# Adjusting pressure to reach a chosen mean nearest-neighbour distance in MgGeBiP (R3m)

The question was at which pressure the mean nearest-neighbour distance of MgGeBiP (R3m) came to 2.559 Å, within 0.003 Å. This was answered by PET-MAD-S 1.6 calculations in UPET. Runs were possible only at 0, 2, 4 and 8 GPa.

Run 1 was made at 0 GPa and gave 2.587 Å. So far the result was too high. It is known that pressure usually brings the atoms closer together. On that basis 2 GPa was chosen next. It gave 2.573 Å. A linear estimate placed the target at about 4.0 GPa. The run was made at 4 GPa instead, as the nearest possible setting, and gave 2.557 Å. The search ended here, since the result was inside the tolerance. Total: three runs.

The runs were as follows, in the order they were done.

```
pressure (GPa)	mean nearest-neighbour distance (Å)
0	2.587
2	2.573
4	2.557
```